Using VASP and rSCAN, we search for the pressure at which PbS (rock salt) reaches a lattice parameter a of 5.80 Å within 0.01 Å. Calculations are available only at the following settings: 0, 1.5, 3 and 6 GPa.

At 0 GPa, the first result is 5.95 Å. So far the result is too high. We know that pressure usually shortens the lattice parameters. Following that, the next run uses 1.5 GPa and yields 5.91 Å. The linear estimate from the last two runs is about 5.6 GPa. Taking the nearest setting, 6 GPa, we find 5.79 Å. That value lies close enough to the target of 5.80 Å, and the search stops after three runs.